The aim is the pressure at which the mean nearest-neighbour distance of KYS2 (R-3m) comes to 2.8638 Å, within 0.0020 Å. The runs use PBE in ABINIT. The accessible settings are limited to 0, 1, 2 and 3 GPa.

A first calculation at 0 GPa returns 2.8814 Å.

The value so far is too high. Since pressure usually brings the atoms closer together, the next run uses 2 GPa, which gives 2.8471 Å.

By a linear estimate the target lies at about 1.0 GPa. The run at 1 GPa, the nearest setting, gives 2.8634 Å.

That result meets the target of 2.8638 Å within the tolerance. The search stops after three runs.